We are looking among 13 crystals of space group P4/nmm for one with an elastic constant C12 of 260 GPa, to within 9 GPa. Each candidate is calculated separately with MACE-MPA-0 in MACE. From earlier calculations we already know the mean nearest-neighbour distance of every candidate. Here they are:

<table>
<tr><th>candidate</th><th>mean nearest-neighbour distance (Å)</th></tr>
<tr><td>NiWGe</td><td>2.4342</td></tr>
<tr><td>BaMgAsCl</td><td>2.6955</td></tr>
<tr><td>LaMgBiSb</td><td>3.1548</td></tr>
<tr><td>NbMoC</td><td>2.1093</td></tr>
<tr><td>NaLaSO</td><td>2.5584</td></tr>
<tr><td>NbCr2WN2</td><td>2.0655</td></tr>
<tr><td>EuPdRuAs2</td><td>2.6732</td></tr>
<tr><td>NbVC</td><td>2.0723</td></tr>
<tr><td>SrTiN2</td><td>2.1015</td></tr>
<tr><td>VAu</td><td>2.6348</td></tr>
<tr><td>LiNdSO</td><td>2.3786</td></tr>
<tr><td>CrFeAs</td><td>2.4336</td></tr>
<tr><td>LaAgBiSb</td><td>3.1033</td></tr>
</table>

For crystals of space group P4/nmm, earlier results show an elastic constant C12 that is mostly lower where the mean nearest-neighbour distance is larger. We let this guide which candidate to try.

We start with NbMoC, which gives 203 GPa.

The result is below the target. We move to a smaller mean nearest-neighbour distance and pick NbCr2WN2 (2.0655 Å), which gives 253 GPa.

That meets the target of 260 GPa within the tolerance, and the search stops here.